Which of 10 films that contain oxygen has an electron affinity of 2.622 eV, within 0.100 eV? The electron affinity is calculated for one candidate at a time with revPBE in SIESTA. Structure relaxation had been done beforehand with PBE. From earlier calculations, the candidates have the following band gaps:

```
candidate        crystal structure    film  band gap (eV)
Al2O3(0001)                   R-3c   8.8 Å           4.83
Li2WGeO6(11-20)                R-3   7.6 Å           1.92
LaLuO3(11-20)                 P3m1   5.6 Å           3.09
TaVO5(100)                  Pmn2_1   3.8 Å           2.19
SiGeN2O(100)                  P2_1   4.8 Å           2.72
TaBiO4(110)               I4_1/amd  10.6 Å           2.99
ZnSiO3(100)                   C2/m  14.9 Å           1.55
LiAlO2(11-20)                 R-3m   4.2 Å           2.57
YVO4(001)                   I4_1/a   8.5 Å           2.66
SiGeO4(100)                   Cmmm  12.3 Å           2.48
```

Among films that contain oxygen, a larger band gap has mostly gone with a smaller electron affinity in earlier results, and the search uses this.

Li2WGeO6(11-20) is calculated first and gives 5.161 eV. This is too high, so the next candidate has a larger band gap: LaLuO3(11-20), at 3.09 eV. It gives 0.561 eV. A straight line through the last two results puts the target at a band gap of about 2.57 eV. Of the remaining candidates, LiAlO2(11-20) comes nearest (2.57 eV) and gives 2.561 eV. LiAlO2(11-20) meets the target with 2.561 eV, after three runs.